### Density among crystals that contain arsenic

We look for a density of 5.16 g/cm³, within 0.07 g/cm³, among 13 crystals that contain arsenic. Each candidate gets its own PET-MAD-S 1.6 calculation in UPET 0.3.1.

For guidance, here is the known mean atomic mass of each candidate:

| candidate | structure | mean atomic mass (u) |
|---|---|---|
| Ga2In4Sb3As3 | C2 | 99.06 |
| Ge3As4 | P6_3/m | 73.94 |
| InBAsP | P-4m2 | 57.88 |
| Au4Pb2SbAs3 | Cm | 154.88 |
| Al3GaSbAs3 | Pm | 62.15 |
| LiCdAs | half-Heusler | 64.76 |
| AlGa2In2As5 | R3m | 77.07 |
| K2Li2AsBr | R3m | 41.15 |
| Ga3In2As3N2 | C2 | 69.16 |
| Al4GaSb3As2 | Cm | 69.28 |
| AlIn5As4P2 | Pm | 80.23 |
| ZnGaAsS | R3m | 60.52 |
| Ga2In2AsP3 | Pmm2 | 67.12 |

Among crystals that contain arsenic, those with a higher mean atomic mass mostly have a higher density. We use this trend to choose the next candidate.

The first candidate is Al3GaSbAs3. Its density comes out at 4.23 g/cm³. The result is below the target, so we pick a crystal with a higher mean atomic mass. This is AlGa2In2As5, with 77.07 u. It yields 5.11 g/cm³. Its result meets the target of 5.16 g/cm³. This crystal is the answer.